**Finding the strain along [11-20] under uniaxial stress that gives GaSb (wurtzite) the wanted density**

Goal: find the strain along [11-20] under uniaxial stress at which GaSb (wurtzite) has a density of 5.644 g/cm³, give or take 0.007 g/cm³. Method: PBEsol in VASP 6.6.1. For this check, the available settings are -2.4, -1.2, 0, +1.2 and +2.4 %, so the answer has to come from one of those.

Run 1 at 0 % comes out at 5.576 g/cm³.

The value so far is too low. Since stretching a crystal usually lowers its density, the next run goes to -1.2 %, which gives 5.609 g/cm³.

The last two runs, joined by a straight line, hit the target at roughly -2.5 %. -2.4 % is the nearest setting I can use, and it gives 5.647 g/cm³.

That is within the tolerance, so the search stops here.